# A target band gap among crystals that contain magnesium

This section searches 11 crystals that contain magnesium for a band gap of 5.0 eV, with a tolerance of 0.2 eV. The calculations use PBE0 in VASP and proceed candidate by candidate. The crystal structures had been relaxed beforehand with a different method, PBE.

The table below lists the mean atomic masses of the candidates, which are already known.

| candidate | mean atomic mass (u) |
|---|---|
| ScAlMgO4 (R3m) | 23 |
| Sr2CaMgF8 (I4/mmm) | 33 |
| MgSiO3 (R-3) | 20 |
| MgZn3Se2S2 (P3m1) | 55 |
| Mg2SnO4 (spinel) | 33 |
| Mg2Hf3O8 (P6_3mc) | 55 |
| MgZnGa4O8 (F-43m) | 35 |
| SrMg2N2 (P-3m1) | 33 |
| MgCdHg2Te3S (Pm) | 119 |
| Mg6Se5S (Cm) | 48 |
| Ba3MgNb2O9 (P-3m1) | 51 |

Among crystals that contain magnesium, a higher mean atomic mass has in earlier results mostly gone together with a smaller band gap. The search draws on this tendency.

1. For Sr2CaMgF8, the first candidate, the calculation yields 9.0 eV.
2. This is too high, so a crystal with a higher mean atomic mass comes next. It is MgZn3Se2S2, with a mean atomic mass of 55 u, and it gives 3.3 eV.
3. The last two results define a straight line. It reaches the target at a mean atomic mass of roughly 48 u, so Mg6Se5S, at 48 u, is next. Its value is 4.3 eV.
4. This is too low, so a crystal with a lower mean atomic mass comes next. It is MgZnGa4O8, with a mean atomic mass of 35 u, and it gives 5.1 eV.

The result falls within the tolerance around the target. This crystal is therefore the one looked for, found after four runs.